The density of WMoSe4 (P-6m2) is to be brought to 7.99 g/cm³, within 0.02 g/cm³, by choosing the biaxial strain in the (0001) plane. SevenNet-l3i5+D3(BJ) calculations in SevenNet 0.13.0 are used. Calculations are available only at -1, 0, +1 and +2 %.

The search starts at 0 %. This gives 8.24 g/cm³.
So far the value was too high. The search moved to +2 % because stretching a crystal usually lowers its density. This run gave 7.99 g/cm³.
This is close enough to the target. The search took two runs in all.